**Matching a desired volume per atom within crystals of three elements**

Which of 10 crystals of three elements has a volume per atom of 26.45 Å³, within 0.60 Å³? To answer this, the volume per atom is calculated candidate by candidate at the PBE level using the unnamed plane-wave code. Known values of the mean atomic mass for all candidates are summarised as follows.

```
candidate         mean atomic mass (u)
K3LuN2 (P6/mmm)                   53.4
BaBeC5 (R-3m)                     29.5
ScSiS4 (P6/mmm)                   33.5
Zn5CdS6 (P3m1)                    52.6
MoSiP3 (P3m1)                     43.4
Be3Se2O (P-62m)                   33.5
Be3Cd2S (P4/mmm)                  47.3
Na3SbTe3 (P2_13)                  81.9
Be2CdTe3 (I-4m2)                  85.5
InBi3O (I4mm)                    151.6
```

Previous results for crystals of three elements reveal a positive correlation: those with a higher mean atomic mass mostly exhibit a larger volume per atom. This informs the order of evaluation. The initial calculation, for InBi3O, returns a volume per atom of 28.28 Å³. The result is above the target, so Be2CdTe3, with a lower mean atomic mass of 85.5 u, is calculated next and gives 26.74 Å³. Agreement with 26.45 Å³ is achieved within the tolerance, identifying this crystal as the one sought.